At which biaxial strain in the (0001) plane does the minimum direct gap of La2SO2 (P-3m1) reach 3.75 eV, within 0.01 eV? This section answers the question with r2SCAN calculations in VASP. Calculations are available only at 0, +1.5, +3 and +4.5 %.

The initial run is made at +3 % and gives 3.73 eV. The value falls short of the target, but one run alone does not reveal the direction to go. A second run at 0 % gives 3.59 eV.

The last step went in the wrong direction, so the next run is made on the other side, at +4.5 %. It gives 3.75 eV. This satisfies the tolerance around the target 3.75 eV, and the search concludes after three runs.

The following table summarises every run discussed above, listed in the order of execution.

| strain (%) | minimum direct gap (eV) |
|---|---|
| 3 | 3.73 |
| 0 | 3.59 |
| 4.5 | 3.75 |